**Looking for the right effective hole mass among crystals of three elements**

In this exercise, we search 10 crystals of three elements for one with an effective hole mass of 2.731 mₑ, to within 0.100 mₑ. Each candidate is calculated separately with WC in SIESTA 5.4.2.

The following table shows the band gap for all candidates, known from earlier calculations.

| candidate | band gap (eV) |
|---|---|
| RbClO3 (R3m) | 4.6 |
| Ca2Cl3F (Pmn2_1) | 4.7 |
| ScTaO4 (Cmmm) | 2.5 |
| Sc5AlN6 (P-6m2) | 0.7 |
| Sr2Br2O (Cmmm) | 3.2 |
| SiGeO4 (I4_1/amd) | 1.6 |
| Mg2Cd3Te5 (R3m) | 1.1 |
| Si3Ge3N8 (Pm) | 3.1 |
| K4CdAs2 (R-3m) | 0.7 |
| ScInN2 (R3m) | 1.3 |

Among crystals of three elements, earlier results show the effective hole mass mostly rising with the band gap: a larger band gap usually means a larger effective hole mass. This guides the search.

For K4CdAs2, our first candidate, the calculation gives 1.788 mₑ. Since we are below the target, we move to a larger band gap and try ScTaO4, with a band gap of 2.5 eV. This gives 2.015 mₑ. The result is below the target. We therefore pick a crystal with a larger band gap, Sr2Br2O (3.2 eV), and get 1.317 mₑ. The result for Sr2Br2O moved away from the target, against the rule of thumb. So the band gap is not all that counts. We continue the search. We need a higher result, which points to a larger band gap. Ca2Cl3F, with 4.7 eV, gives 2.748 mₑ. This is within the tolerance, so this crystal is the one we were looking for.